# Finding the biaxial strain in the (11-20) plane that gives Ti (hcp) a set Fermi velocity

For Ti (hcp), the biaxial strain in the (11-20) plane that gives a Fermi velocity of 2.94 ×10⁵ m/s, within 0.01 ×10⁵ m/s, is sought with r2SCAN calculations in VASP 6.6.1. Available settings for runs: -0.5, 0, +0.5 and +1 %, and none in between.

Starting at 0 % gives 2.97 ×10⁵ m/s. Too high so far. With a single run the direction is unknown, so −0.5 % is tried next: 2.99 ×10⁵ m/s. The change moved the result away from the target. At +0.5 %, on the opposite side, it is 2.94 ×10⁵ m/s. This is within tolerance of the target, 2.94 ×10⁵ m/s, and the search ends after three runs.